# Screening crystals that contain tellurium for a target formation energy

We search 14 crystals that contain tellurium for a crystal with a formation energy of -0.3460 eV/atom, accepting deviations up to 0.0600 eV/atom. Each candidate is calculated separately with PBEsol in Quantum ESPRESSO 7.5.

The candidates are listed below together with their mean atomic mass, which is known beforehand.

```
candidate           mean atomic mass (u)
Zn4Hg4Te5S3 (P3m1)                112.38
Ti2Te2O (P-6m2)                    73.39
Zn4Te2SeS (Pm)                     78.47
AlAuTe2 (P-3m1)                   119.79
Pb4TeSeS2 (C2/m)                  137.44
CaTe (rock salt)                   83.84
Zn5TeS4 (I-4m2)                    58.27
La4P3Te (Pm-3m)                    97.02
PtSnTe4 (P2/m)                    137.36
Zn3Cd2Te2S3 (R3m)                  77.23
Cd3HgTe2S2 (Cm)                   107.14
CrCuTe2 (P-3m1)                    92.69
Cd5Te4Se (R3m)                    115.14
Sr2TeSe (R-3m)                     95.45
```

Among crystals that contain tellurium, a higher mean atomic mass has in earlier results mostly gone together with a higher formation energy. The search uses this to decide which candidate to try.

1. We begin with Zn4Hg4Te5S3, and the calculation gives -0.2691 eV/atom.
2. Because the last result is too high, we move to Cd3HgTe2S2, whose mean atomic mass of 107.14 u is lower. The calculation yields -0.3592 eV/atom.

That agrees with the target of -0.3460 eV/atom closely enough, so this is the crystal in question, and the search stops.